Using SIESTA 5.4.2 with optB88-vdW, the minimum direct gap is calculated for one of 13 crystals that contain indium after another, until one comes within 0.07 eV of 0.30 eV. All calculations start from structures that had already been relaxed with r2SCAN.

For every candidate, the mean atomic mass is known in advance. Here it is:

```
candidate           mean atomic mass (u)
Y6ScInN8 (C2/m)                    50.33
AlGaIn2S5O (Cm)                    50.26
Zn2GaIn3O8 (R-3m)                  48.07
Sc2Al2InN5 (C2/m)                  32.87
AlIn2As3 (I-4m2)                   80.23
Mg2GaIn3O8 (R-3m)                  42.20
Ga2In2AsP3 (R3m)                   67.12
InBN2 (R3m)                        38.41
Y2Sc2InN5 (C2/m)                   45.26
ScAl2InN4 (P2/m)                   33.72
Y6ScInN8 (P2/m)                    50.33
Ba4Y2ScInSe10 (Cm)                 93.15
GaIn3Cd2O8 (R-3m)                  54.79
```

Among crystals that contain indium, a higher mean atomic mass has mostly gone with a smaller minimum direct gap in earlier results. That is a useful guide for picking the next candidate. First up is Y6ScInN8 (C2/m), with a result of 0.75 eV. That is above the target. Next comes GaIn3Cd2O8, with a higher mean atomic mass of 54.79 u, and it gives 1.09 eV. This does not follow the rule of thumb: GaIn3Cd2O8 moves away from the target. Other factors besides the mean atomic mass play a part, so more candidates are tried. Since the result is above the target, a crystal with a higher mean atomic mass comes next. AlIn2As3, at 80.23 u, gives 0.34 eV. That is close enough to 0.30 eV, which makes this the crystal the search was after.